The target is a density of 8.003 g/cm³ for LaLuO3 (P3m1), within 0.004 g/cm³. The setting to vary is biaxial strain in the (0001) plane. Each run uses PBE in VASP 6.6.1. The settings at which a calculation may be performed are restricted to 0, +0.5, +1 and +1.5 %.

The search begins at 0 %. There the value is 8.089 g/cm³.

So far the result was too high. It is known that stretching a crystal usually lowers its density. That pointed to +0.5 % as the next setting. The run gave 8.058 g/cm³.

A straight line through the last two runs reaches the target at about +1.39 %. The nearest available setting is +1.5 %. It gives 8.001 g/cm³.

This is within the tolerance. The search ends here.